This search looks among 14 crystals that contain carbon for one with a density of 7.08 g/cm³, within 0.20 g/cm³. Candidates are calculated one by one with r2SCAN in the unnamed plane-wave code. The table below gives the mean atomic mass of each candidate, which is already known.

```
candidate	structure	mean atomic mass (u)
ZrMo3CN3	Amm2	54.1
Ta3Nb4VC2N6	Cm	67.1
TiVMoC2	R3m	43.8
Zr3C2N	I4/mmm	52.0
Si11C	R3	26.7
TaSiC2	R-3m	58.3
TaNb2C3	P-6m2	67.1
TiNbMoC2	R3m	52.1
V2AlC	R3m	35.2
Nb3Mo3C2N4	P-3m1	53.9
Hf3W3C5	Cm	104.3
Y2CN	R-3m	51.0
MgTiCo6C2	P4/mmm	45.0
Ge2Sn3C	Cm	85.6
```

We choose candidates using a trend in earlier results for crystals that contain carbon. In these, the density is mostly higher when the mean atomic mass is higher.

We start with TaNb2C3, which gives 9.64 g/cm³.

Too high. A crystal with a lower mean atomic mass is next. Y2CN has 51.0 u and gives 5.43 g/cm³.

By a linear estimate, the target needs a mean atomic mass of about 57.3 u. Among the remaining crystals, TaSiC2 is closest at 58.3 u. Its result is 9.91 g/cm³.

Joining the last two results by a straight line points to a mean atomic mass near 53.7 u. Nb3Mo3C2N4 is nearest among those left, with 53.9 u, and gives 8.36 g/cm³.

The result is above the target. The next choice is Zr3C2N, with a lower mean atomic mass of 52.0 u. It gives 6.77 g/cm³.

This is under the target. Next is TiNbMoC2, with a higher mean atomic mass of 52.1 u. The result is 7.12 g/cm³.

The value fits the target within the tolerance. The search ends after six runs.